Target: a degree of spin polarisation near the Fermi level of 78.4 %, with a tolerance of 4.0 %. Candidates: 10 crystals that contain ruthenium. Each is calculated in turn with optB88-vdW in SIESTA. Structural relaxation was done beforehand, with PBE.

The mean atomic mass of each candidate is already known and listed below:

```
candidate          mean atomic mass (u)
AlCdCoRu (P4mm)                   74.85
Ba2ZrRuO6 (Fm-3m)                 56.29
ZrRuPb2O6 (I4/m)                  70.27
FeRu (Cmmm)                       78.46
MnRu (Cmmm)                       78.00
CoRu (Cmmm)                       80.00
Ru6GePb (P-6m2)                  110.78
Sr2ZrRuO6 (I4/m)                  46.35
Ba2TaRuO6 (Fm-3m)                 65.27
Sr2NbRuO6 (I4/m)                  46.52
```

Among crystals that contain ruthenium, a higher mean atomic mass has mostly gone with a lower degree of spin polarisation near the Fermi level in earlier results, and this guides which candidate we try.

1. The calculation for Sr2ZrRuO6, our first candidate, gives a degree of spin polarisation near the Fermi level of 94.5 %.
2. The value is above the target. A higher mean atomic mass is therefore sought, and Ba2ZrRuO6 (56.29 u) is calculated next, giving 92.4 %.
3. That result is too high, so a crystal with a higher mean atomic mass comes next: Ba2TaRuO6, whose mean atomic mass is 65.27 u. It gives 79.9 %.

The value is within the tolerance, so the search ends with this crystal after three runs.